# Finding the biaxial strain in the (001) plane that gives AlGaPN (Pmm2) a chosen density

The question: at which biaxial strain in the (001) plane does the density of AlGaPN (Pmm2) reach 3.886 g/cm³, within 0.006 g/cm³? Calculations with PBEsol in VASP answer it. Only the settings -2, -1, 0, +1 and +2 % are open to us.

The first run, at 0 %, gives 3.903 g/cm³. So far the value is too high. We know that stretching a crystal usually lowers its density. The search therefore moves to +1 %. The result is 3.871 g/cm³. The target, 3.886 g/cm³, falls between the results for 0 % and +1 %. These two settings are neighbours. Neither run comes within the tolerance. +1 % is closest, with 3.871 g/cm³. Linear interpolation puts the target at about +0.5 %.